**Finding the biaxial strain in the (110) plane that gives InCuSe2 (I-42d) a chosen density**

The aim is to find the biaxial strain in the (110) plane that brings the density of InCuSe2 (I-42d) to 5.45 g/cm³, to within 0.01 g/cm³. Calculations use HSE06 in VASP 6.6.1. The available settings are 0, +0.8, +1.6 and +2.4 %, and runs are limited to these.

Starting at +0.8 %, the calculation yields 5.56 g/cm³.

It is known that stretching a crystal usually lowers its density. As the current value is too high, the search moves to +2.4 % and obtains 5.45 g/cm³.

The target of 5.45 g/cm³ is thus met within the tolerance after two runs.